Which of the crystals of space group Cmmm that contain oxygen has the wanted bulk modulus

Using MACE-MPA-0 in MACE 0.3.16, we calculate the bulk modulus of 15 crystals of space group Cmmm that contain oxygen one by one until one reaches 184 GPa, within 5 GPa. For each candidate, the mean nearest-neighbour distance is already known from previous calculations:

```
candidate  mean nearest-neighbour distance (Å)
Mg3ZnO4                                  2.123
WMoO6                                    1.925
TaSO                                     2.194
ZnGe3O4                                  2.282
HfSi2SnO8                                1.848
Mg5HgO6                                  2.124
TaSeO                                    2.239
CrW2O9                                   1.882
Ca3ZnO4                                  2.322
TaTeO                                    2.313
TiSiO4                                   1.830
HfGeO4                                   1.952
NbTlO4                                   2.051
LuTaO4                                   2.026
Hf3NbO8                                  2.184
```

Earlier data on crystals of space group Cmmm that contain oxygen show a tendency that helps here. Those with a larger mean nearest-neighbour distance mostly have a lower bulk modulus, and the next candidate is chosen accordingly.

The first calculation, for TaTeO, gives a bulk modulus of 119 GPa. That is too low, so the next candidate has a smaller mean nearest-neighbour distance: NbTlO4, with 2.051 Å. It gives 131 GPa. Since the result lies below the target, we turn to a crystal with a smaller mean nearest-neighbour distance. This is HfSi2SnO8, at 1.848 Å, and it gives 233 GPa. A linear estimate through the last two results gives a mean nearest-neighbour distance of about 1.946 Å. Next is HfGeO4, with 1.952 Å, the closest among the remaining candidates. The result is 195 GPa. A linear estimate from the last two results places the target near a mean nearest-neighbour distance of 1.982 Å. The closest remaining candidate is LuTaO4, at 2.026 Å. It gives 182 GPa. The search ends with this crystal, after five runs.